**Finding the biaxial strain in its plane that gives WS2 (single layer) the minimum optical phonon frequency we want**

This example shows how to search for the biaxial strain in its plane that brings the minimum optical phonon frequency of WS2 (single layer) to 263.1 cm⁻¹, within 0.5 cm⁻¹. Each run is a PET-MAD-S 1.6 calculation in UPET. Only the following settings are available for the runs: -2, -1, 0, +1 and +2 %.

Starting at 0 %, we obtain 260.5 cm⁻¹.

The value is too low, but with only one run we do not yet know which direction to take. A second run at −2 % gives 264.9 cm⁻¹.

Using a linear estimate based on the last two runs, the target should lie at about −1.2 %. We try −1 %, the nearest available setting, which gives 262.8 cm⁻¹.

The result is close enough to the target value of 263.1 cm⁻¹, so no further runs are needed.